Which of 11 point defects in crystals that contain nitrogen has a change in volume per atom of 4.1 %, within 0.2 %? I calculate the change in volume per atom with PBEsol in VASP, one candidate at a time.

From earlier calculations I already have the distance to the site's neighbours for every candidate:

| candidate | crystal structure | defect | mean distance to neighbours (Å) |
|---|---|---|---|
| YSc4N5 | R-3m | Si-doped, cell of 30 atoms | 2.55 |
| GaIn7N8 | P3m1 | 14.3% Pb | 2.27 |
| ZrTiVN3 | P3m1 | 16.7% Cl | 2.68 |
| ZrHf3C3N | R3m | Cl-doped, cell of 32 atoms | 2.48 |
| HfTi2N3 | I4/mmm | 25% Zr | 2.21 |
| TaNbN2 | Imm2 | 11.1% Zr | 2.27 |
| Ga3InN4 | P3m1 | Si-doped, cell of 32 atoms | 1.81 |
| Zr2AlN | P6_3/mmc | 6.25% Hf | 2.21 |
| CrH12IN4Cl2 | C2/m | S-doped, cell of 40 atoms | 2.22 |
| AlGa4N5 | R3m | Si-doped, cell of 40 atoms | 1.79 |
| HfTi7N8 | C2/m | 12.5% O | 2.21 |

For point defects in crystals that contain nitrogen, earlier results link a larger distance to the site's neighbours to a larger change in volume per atom in most cases. I pick candidates with this in mind.

I start with GaIn7N8 with 14.3% Pb, which gives 2.7 %.

Too low, so I move to a larger distance to the site's neighbours and pick Cl-doped ZrHf3C3N (2.48 Å). The result is 2.2 %.

The rule of thumb fails for Cl-doped ZrHf3C3N: its result is further from the target. So the distance to the site's neighbours does not settle it, and I keep searching. Being below the target, this calls for a larger distance to the site's neighbours. ZrTiVN3 with 16.7% Cl, at 2.68 Å, gives 11.0 %.

From the last two results, a linear estimate puts the target at a distance to the site's neighbours of about 2.52 Å. Among the remaining crystals, Si-doped YSc4N5 is closest with 2.55 Å. It gives 4.0 %.

This is the crystal I was looking for, so the search ends here.